Searching among crystals of space group R3m that contain tin for a given volume per atom

Our search covers 13 crystals of space group R3m that contain tin. The target is a volume per atom of 22.17 Å³ with a tolerance of 0.40 Å³. Each step is one calculation with PET-MAD-S 1.6 in UPET.

We start from what is known. The following table lists the mean atomic mass of each candidate.

```
candidate   mean atomic mass (u)
Si8GeSnC10                 26.81
Cu3Ag3Sn2                  93.96
CdSnN2                     64.78
HgSnN2                     86.83
CdSnS2                     73.81
Pd5SiSn                    96.98
Si5Ge2SnC2                 42.84
Sn2C3                      54.69
GeSn6C9                    55.81
Sn4SeS7                    64.85
ZrGe2SnO6                  45.12
In3Pt2Sn                  142.22
ZnSnN2                     53.03
```

In earlier results for crystals of space group R3m that contain tin, crystals with a higher mean atomic mass mostly show a larger volume per atom. The choice of candidate follows this trend.

First in line is HgSnN2. The calculated volume per atom is 16.34 Å³. That is too low, so next we pick a crystal with a higher mean atomic mass: In3Pt2Sn, at 142.22 u. It gives 21.98 Å³. That is close enough to 22.17 Å³, and the search ends with this crystal.